**Progress on adjusting share of Ge replaced by Si to bring the lattice parameter c of MgGeN2 (Pna2_1) to a target value**

At which share of Ge replaced by Si does MgGeN2 (Pna2_1) reach a lattice parameter c of 4.99 Å, within 0.01 Å? We settle this with PBEsol calculations done in VASP. The available settings are 0, 25, 50, 75 and 100 %, and any answer must come from this list.

The search begins at 0 %, with a result of 5.17 Å. The first run already used the setting at the end of the range, and its value came out too high. Only settings on one side remain, so the next run used 50 %, which gave 5.09 Å. The direction was right, but the step was too short. At 75 %, further along, the result is 5.04 Å. Drawing a straight line through the last two results puts the target at roughly 100 %. The next run was therefore at 100 %, the nearest available setting, and gives 4.99 Å. This result is inside the tolerance, so the search is complete.